The aim is to find the biaxial strain in the (0001) plane at which the band gap of Al2O3 (R3m) equals 5.231 eV to within 0.020 eV. Calculations were performed with r2SCAN in VASP. Within this data set, the setting takes the values -0.75, 0, +0.75 and +1.5 % only.

The search starts at 0 %, with a result of 5.085 eV. Since the result falls short of the target and one run does not indicate the direction, a second calculation was made at -0.75 %. It yields 5.237 eV. This meets the target within the tolerance, so the search terminates. Exactly 5.231 eV is expected at about -0.720 %, as interpolated between the runs.